**Finding the pressure at which Ti3SiC2 (P6_3/mmc) has the wanted volume per atom**

The question for Ti3SiC2 (P6_3/mmc) is at which pressure its volume per atom reaches 11.75 Å³, within 0.02 Å³. We answer it with PBEsol calculations in the unnamed plane-wave code. The calculations can be done at 0, 1.5, 3 and 6 GPa and at no other settings.

At 3 GPa, the starting point, the result is 11.57 Å³. Our current value was too low. Physics helps here: pressure lowers the volume per atom. That fixes the side of the next setting, 0 GPa, and the run there gave 11.74 Å³. That meets the target of 11.75 Å³ within the tolerance, which ends the search after two runs.